Screening crystals of space group Imm2 that contain oxygen by shear modulus

I looked for one of 10 crystals of space group Imm2 that contain oxygen with a shear modulus of 105.96 GPa within 3.00 GPa, calculating the candidates one by one with rigid-ion Morse in LAMMPS.

For each candidate, the volume per atom is known from earlier work, and I've listed it below.

```
candidate     volume per atom (Å³)
SiGe2SnO8                      9.7
MgSc2ZnAl2O8                  10.7
Mg3Zn4O7                      11.9
Ti2SiGeO8                      9.7
SrSc2TiO6                     12.5
TiZn2Ni2SiO8                  10.0
BaMgMnO3                      14.0
Mg3ZnCoO5                      9.4
MgCo2O3                       12.0
Mg2Zn2CoO5                     9.3
```

For crystals of space group Imm2 that contain oxygen, previous results suggest that where the volume per atom is larger, the shear modulus is mostly lower. I let that guide the search.

TiZn2Ni2SiO8 was calculated first and gave a shear modulus of 86.17 GPa.

Being below the target, this pointed towards a smaller volume per atom, so I took Mg2Zn2CoO5 next, with a volume per atom of 9.3 Å³, and got 104.28 GPa.

So this is the crystal in question, and the search ended after two runs.